Which of 14 crystals of four elements has a minimum optical phonon frequency of 56.9 cm⁻¹, within 4.0 cm⁻¹? The minimum optical phonon frequency is calculated with r2SCAN in the unnamed code for one candidate at a time.

The table below summarises the volume per atom of the candidates, known from earlier calculations.

| candidate | structure | volume per atom (Å³) |
|---|---|---|
| SrZrAg2S4 | Cmm2 | 22.2 |
| AlGa2In3N6 | P31m | 13.3 |
| Ga2BSbAs2 | P3m1 | 21.2 |
| Mg2ZnCdO4 | P4/mmm | 10.6 |
| Al5SbAsP3 | R3m | 22.6 |
| TiRuWC | P6_3mc | 12.7 |
| AlB2Sb2As | P3m1 | 19.8 |
| Hg3TeSeS | P3m1 | 30.2 |
| GaInGeO4 | R3m | 13.2 |
| Al2Ga2SnO8 | C2/m | 11.1 |
| CaHgSO | P6_3mc | 19.9 |
| K2Ag2GeSe4 | Fddd | 28.1 |
| AlGaInSb3 | P3m1 | 31.1 |
| In3SbAsP | P3m1 | 29.7 |

The choice is guided by earlier results for crystals of four elements: in these, a larger volume per atom mostly comes with a lower minimum optical phonon frequency.

To begin with, Mg2ZnCdO4 is calculated and yields 115.0 cm⁻¹. With the result above the target, Ga2BSbAs2 is chosen for its larger volume per atom of 21.2 Å³. It gives 59.0 cm⁻¹. The crystal thus meets the target within the tolerance, and the search ended.